# Selecting a crystal with a set minimum direct gap from crystals of four elements

Goal: a minimum direct gap of 1.1 eV, within 0.1 eV, among 9 crystals of four elements. One candidate per run, calculated with PW91 in GPAW. Geometries were relaxed with PBEsol in a preceding step. Each candidate is listed with its known mean atomic mass:

```
candidate   structure  mean atomic mass (u)
HfSi2GeO8       I-4m2                 36.27
KScTi2O6         Pmm2                 27.58
YScSi2O7           C2                 27.46
Li2TaNbO6          R3                 38.37
TaAlN2O          C2/m                 50.39
Si2GeSnO8        Pmmm                 31.29
KLaTi2O6         Amm2                 36.97
AlInAsP            Pm                 61.92
Si3GeSn2N8         Pm                 36.17
```

Earlier results for crystals of four elements indicate that those with a higher mean atomic mass mostly have a smaller minimum direct gap, and the search uses this.

The first candidate is HfSi2GeO8, with a minimum direct gap of 1.6 eV.

Too high. A candidate with a higher mean atomic mass is next, Li2TaNbO6 (38.37 u), which gives 3.4 eV.

Against the rule of thumb, Li2TaNbO6 moved the result away from the target. Mean atomic mass alone does not decide, and the search goes on. Since the value is too high, the next candidate is AlInAsP, whose mean atomic mass is higher (61.92 u). Result: 1.1 eV.

With this crystal the target 1.1 eV is met, and the search ends after three runs.